## A target surface energy among films with (11-20) faces

Using PBEsol in Quantum ESPRESSO, we calculate the surface energy of 12 films with (11-20) faces one at a time until one reaches 2.85 J/m², within 0.10 J/m².

Each candidate has already had its mean nearest-neighbour distance calculated, and these earlier results are summarised below.

\begin{tabular}{lrrr}
\hline
candidate & crystal structure & film & mean nearest-neighbour distance (Å) \\
\hline
NiS(11-20) & NiAs type & 5.1 Å & 2.215 \\
TiSiC2(11-20) & P3m1 & 9.7 Å & 1.879 \\
HfTiCN(11-20) & R3m & 6.3 Å & 2.029 \\
GaBN2(11-20) & R3m & 5.8 Å & 1.560 \\
ZrHfN2(11-20) & P-6m2 & 9.4 Å & 2.170 \\
MgGeN2(11-20) & R3m & 4.8 Å & 1.840 \\
LaAgF4(11-20) & R-3m & 6.2 Å & 2.323 \\
NiGe(11-20) & R-3m & 7.0 Å & 2.404 \\
Cd3HgTe3Se(11-20) & R3m & 9.1 Å & 2.713 \\
Sc3AlN4(11-20) & R-3m & 4.7 Å & 2.070 \\
Hg2SeS(11-20) & P3m1 & 6.4 Å & 2.509 \\
HfNbC2(11-20) & P-6m2 & 4.8 Å & 2.117 \\
\hline
\end{tabular}

To decide which candidate to try, we rely on earlier results for films with (11-20) faces, in which those with a larger mean nearest-neighbour distance mostly have a lower surface energy.

For the first candidate, Cd3HgTe3Se(11-20), the calculation gives 0.23 J/m². The value is too low. A smaller mean nearest-neighbour distance should help, so we take Sc3AlN4(11-20), whose mean nearest-neighbour distance is 2.070 Å, and obtain 3.14 J/m². A linear estimate based on the last two results gives a mean nearest-neighbour distance of about 2.134 Å, and HfNbC2(11-20), with 2.117 Å, is closest among the remaining candidates. Its result is 3.61 J/m². This goes against the rule of thumb, since HfNbC2(11-20) lands further from the target. Other things than the mean nearest-neighbour distance matter too, and the search carries on. Since the result is above the target, we turn to a crystal with a larger mean nearest-neighbour distance, namely LaAgF4(11-20) (2.323 Å). It gives 0.47 J/m². On a straight line through the last two points, the target corresponds to a mean nearest-neighbour distance of about 2.167 Å. We therefore take ZrHfN2(11-20), whose mean nearest-neighbour distance of 2.170 Å is the closest left, and obtain 2.83 J/m². This crystal satisfies the target of 2.85 J/m², which ends the search.